The search concerns Zr2HfN3 (P-3m1): which strain along [11-20] under uniaxial stress gives a volume per atom of 11.92 Å³, within 0.01 Å³? It is carried out with r2SCAN in VASP. Calculations are possible at -0.5, 0, +0.5 and +1 % and at no other setting.

First, 0 % is tried, giving 11.88 Å³. The value so far is too low. Since stretching a crystal usually gives it more volume, +0.5 % was run next. It gave 11.92 Å³. This is close enough to the target. The search was completed in two runs.